**Pressure needed for a target lattice parameter a of CoSi (P2_13)**

Task: set the pressure so that the lattice parameter a of CoSi (P2_13) is 4.371 Å, within 0.002 Å. Method: MACE-MPA-0. Program: MACE. The choice of setting is limited to 0, 2, 4, 6 and 8 GPa.

Run 1 is at 0 GPa. It gives 4.412 Å. The value is too high. We know that pressure usually shortens the lattice parameters. So we move to 2 GPa. The result is 4.401 Å. Drawing a straight line through the last two results points to about 7.5 GPa. The next run is at 8 GPa, the nearest possible. It gives 4.370 Å. The target 4.371 Å is met within the tolerance. The search ends here.